From a set of 17 crystals that contain oxygen, a crystal with a minimum direct gap of 3.64 eV is sought, with a tolerance of 0.10 eV. The minimum direct gap is computed for one candidate at a time using PBEsol in the unnamed code. Earlier calculations provide the formation energy for every candidate, as summarised in the following table.

| candidate | structure | formation energy (eV/atom) |
|---|---|---|
| Ba2GaIn3O8 | P3 | -1.88 |
| Sr2ScNbO6 | C2/c | -3.22 |
| HfSnPb2O6 | P4/mmm | -1.99 |
| Mg2ZnCdO4 | P4/mmm | -1.89 |
| SrCaHf2O6 | Fm-3m | -3.31 |
| Li4Mg2SiGeO8 | Pm | -2.43 |
| In2O3 | P-3m1 | -1.49 |
| BaHfSn2O7 | Imma | -2.36 |
| MgGe2TeO6 | Fm-3m | -1.18 |
| Na2Nb4O11 | C2/m | -2.59 |
| NbGaO4 | P2/c | -2.39 |
| GeSnO4 | C2/m | -1.44 |
| AlInO3 | R-3c | -2.28 |
| Mg2ZnHg3O6 | C2/m | -1.34 |
| Mg2TaSb3O12 | Cmm2 | -2.08 |
| Na2H6SeSO10 | P1 | -1.29 |
| ScAl2InO6 | P2_1/c | -2.66 |

Earlier results for crystals that contain oxygen show that those with a higher formation energy mostly have a smaller minimum direct gap. This relation is used to guide the choice of candidates.

HfSnPb2O6 is taken as the first candidate. The calculated minimum direct gap is 2.44 eV.

The value lies below the target. The search therefore moves to ScAl2InO6, whose formation energy of -2.66 eV/atom is lower, and obtains 2.56 eV.

This is too low, so a crystal with a lower formation energy is chosen next: SrCaHf2O6, with a formation energy of -3.31 eV/atom. It gives 3.68 eV.

This crystal meets the criterion, and no further candidates need to be examined.